We require a crystal, from 9 crystals of space group I4mm, whose formation energy is -2.077 eV/atom (tolerance 0.080 eV/atom). Each candidate is calculated in turn with the unnamed code at the PBE level. The candidates and their known mean atomic masses are listed below.

```
candidate   mean atomic mass (u)
MnFeCo                      56.6
GaIn2SbP2                   80.5
TaVO5                       44.6
TaVSe5                      89.5
SrVZnO4                     38.3
LaAl3Cu                     56.7
GaIn2SbAs2                  95.2
TaVS5                       56.0
ScGaInSb3                   99.1
```

The selection draws on earlier results for crystals of space group I4mm, in which a higher mean atomic mass has mostly been accompanied by a higher formation energy.

The first calculation, for GaIn2SbP2, yields 0.121 eV/atom. Being too high, this points towards a lower mean atomic mass. The candidate SrVZnO4, with a mean atomic mass of 38.3 u, gives -2.064 eV/atom. The result lies within tolerance of the target of -2.077 eV/atom, so the search closes with this crystal.